Out of 13 crystals that contain zinc, the goal is one with a net spin moment per atom of 1.379 μB, within 0.070 μB. Candidates are calculated one after another with PBE in VASP 6.6.1.

For each candidate, the mean nearest-neighbour distance is known from earlier work. The table lists them.

<table>
<tr><th>candidate</th><th>structure</th><th>mean nearest-neighbour distance (Å)</th></tr>
<tr><td>Mn3ZnN</td><td>Pm-3m</td><td>2.05</td></tr>
<tr><td>EuZn2AsP</td><td>P3m1</td><td>2.60</td></tr>
<tr><td>Zn2CoTe3</td><td>Imm2</td><td>2.60</td></tr>
<tr><td>Mn2Zn2N</td><td>Cmmm</td><td>2.15</td></tr>
<tr><td>ZnCr2S4</td><td>spinel</td><td>2.37</td></tr>
<tr><td>Gd3ZnC</td><td>Pm-3m</td><td>2.67</td></tr>
<tr><td>TaMnZnAl9</td><td>P-6m2</td><td>2.66</td></tr>
<tr><td>Li3Mn2Zn3</td><td>P4mm</td><td>2.66</td></tr>
<tr><td>Mn3Zn2Tl</td><td>P4/mmm</td><td>2.69</td></tr>
<tr><td>SrNdTaZnO6</td><td>F-43m</td><td>2.16</td></tr>
<tr><td>Ce2ZrZnO6</td><td>Fm-3m</td><td>2.19</td></tr>
<tr><td>ZnRePb2O6</td><td>Fm-3m</td><td>2.13</td></tr>
<tr><td>Mn2ZnCdS4</td><td>Pm</td><td>2.41</td></tr>
</table>

Earlier results for crystals that contain zinc show that those with a larger mean nearest-neighbour distance mostly have a larger net spin moment per atom. That is a useful guide when choosing the next candidate.

The first candidate is ZnCr2S4, and its net spin moment per atom comes out at 0.857 μB. To bring the value up, the next candidate needs a larger mean nearest-neighbour distance. That is Mn2ZnCdS4, with 2.41 Å, which gives 1.250 μB. The result is below the target, so I moved to a crystal with a larger mean nearest-neighbour distance, namely EuZn2AsP (2.60 Å). That gives 1.396 μB. So this crystal is the one, found after three runs.